### Dependence of the electron affinity of Sb2Te3 (single layer) on biaxial strain in its plane

For Sb2Te3 (single layer), we seek the biaxial strain in its plane at which the electron affinity comes to 4.23 eV within 0.02 eV, using LDA calculations in GPAW. Calculations are available only at -1, -0.5, 0, +0.5 and +1 %, so the answer must be chosen from these settings.

A first calculation at 0 % yields 4.42 eV.
The value is above the target. As a single point gives no direction, the next run is at +1 %, which yields 4.59 eV.
A linear estimate from the last two results puts the target at about -1.12 %, so the run is made at -1 %, the closest setting available, and gives 4.24 eV.
This agrees with the target of 4.23 eV within the tolerance, so the search ends after three runs.